# Finding a target mean nearest-neighbour distance among crystals of two elements

To find which of 11 crystals of two elements reaches a mean nearest-neighbour distance of 2.4620 Å within 0.0500 Å, the mean nearest-neighbour distance is calculated for one candidate after another with rev-vdW-DF2 in VASP 6.6.1.

Each candidate's mean atomic mass is available in advance, as listed here.

\begin{tabular}{lrr}
\hline
candidate & structure & mean atomic mass (u) \\
\hline
AuPd2 & fluorite & 136.60 \\
H2O & C222\_1 & 6.00 \\
TiAl3 & I4/mmm & 32.20 \\
RuSe4 & C2/m & 83.39 \\
NbN & rock salt & 53.46 \\
BN & wurtzite & 12.41 \\
HfB2 & P6/mmm & 66.70 \\
ZrI4 & P-43m & 119.76 \\
SiGe3 & Imm2 & 61.49 \\
As2Se3 & C2/m & 77.35 \\
AlRu & CsCl type & 64.03 \\
\hline
\end{tabular}

The choice follows a trend seen in earlier results for crystals of two elements: where the mean atomic mass is higher, the mean nearest-neighbour distance is mostly larger.

1. The search starts with H2O, which gives 1.0775 Å.
2. The result falls short of the target. Next is a crystal with a higher mean atomic mass, ZrI4 (119.76 u), which gives 2.6915 Å.
3. The result exceeds the target. Next is a crystal with a lower mean atomic mass, RuSe4 (83.39 u), which gives 2.4535 Å.

This is the crystal that was looked for, after three runs.